Using PBEsol in VASP, we look for the pressure that brings the mean nearest-neighbour distance of CoNiAsP (Pmm2) to 2.28 Å, within 0.01 Å. What we have to work with is a fixed set of settings, namely 0, 4, 8 and 16 GPa.

Our opening run at 0 GPa yields 2.31 Å. What we have so far is too high. Physics helps here: pressure usually brings the atoms closer together. Following that, the next setting is 4 GPa, and it gives 2.30 Å. The step was in the right direction but too small. At 8 GPa, further on, we get 2.28 Å. This lands close enough to 2.28 Å, so we are done after three runs.